**The strain along [111] under uniaxial stress at which SrTiO3 (cubic perovskite) reaches a target uniaxial stress**

The question here is which strain along [111] under uniaxial stress gives SrTiO3 (cubic perovskite) a uniaxial stress of 2.946 GPa, within 0.700 GPa. We calculate the uniaxial stress with PBEsol, using ABINIT. For this question, the available settings are -2.4, -1.2, +1.2 and +2.4 %, and we cannot compute any values in between.

We start at -1.2 % and obtain -3.506 GPa. The current value is too low, and more stretching needs more tensile stress. The next setting is therefore +1.2 %. It returns 3.365 GPa. The result falls within the tolerance, so no further run is needed.